Among 12 crystals of four elements, one with a volume per atom of 26.911 Å³, within 0.700 Å³, was searched for by calculating candidates one by one with PET-MAD-S 1.6 in UPET 0.3.1.

Already known for all candidates, the mean atomic mass is shown below.

| candidate | structure | mean atomic mass (u) |
|---|---|---|
| Hg2Sn2Te3S | Pmmm | 131.68 |
| TiWCO | R3m | 64.93 |
| TaWMoSi6 | Fmm2 | 69.92 |
| ZrTaSi2Ge2 | C2 | 78.93 |
| Mg5HgTe3S3 | P3m1 | 66.76 |
| Sr6CSN2 | P4/mmm | 59.78 |
| Cs2AgPCl6 | Fm-3m | 61.74 |
| GeSnTeS | P4/mmm | 87.75 |
| Sc2AlGaN4 | R3m | 30.33 |
| HfSi4GeN8 | I-4 | 33.97 |
| MgSnTeC | R3m | 70.66 |
| KAgSnF6 | F-43m | 42.19 |

Among crystals of four elements, a higher mean atomic mass has mostly gone with a larger volume per atom in earlier results. The search was guided by this relation. With HfSi4GeN8 as the first candidate, the volume per atom is 10.687 Å³. Next, ZrTaSi2Ge2 was chosen for its higher mean atomic mass of 78.93 u, since the previous value was too low. It yields 16.151 Å³. With the value below the target, we turned to Hg2Sn2Te3S, whose mean atomic mass is higher at 131.68 u, giving 28.426 Å³. Next, GeSnTeS was chosen for its lower mean atomic mass of 87.75 u, since the previous value was too high. It yields 26.494 Å³. Accordingly, this is the crystal being sought, found after four runs.